Finding the biaxial strain in the (001) plane that gives BP (zinc blende) a chosen volume per atom

We want to find the biaxial strain in the (001) plane at which BP (zinc blende) has a volume per atom of 12.074 Å³, give or take 0.050 Å³. To get there we run PBEsol calculations in Quantum ESPRESSO. The settings we can run are -3, -1.5, 0, +1.5 and +3 %, and those are the only ones available to us.

We begin at -3 %, which gives 11.017 Å³. The value so far is too low. We know that stretching a crystal usually gives it more volume, so the next setting should be on the side this points to. That is -1.5 %, and it gives 11.282 Å³. A straight line through the last two runs reaches the target at about +3.0 %. The nearest setting we can use is +3 %, and it gives 12.078 Å³. That falls within the tolerance, so we are done.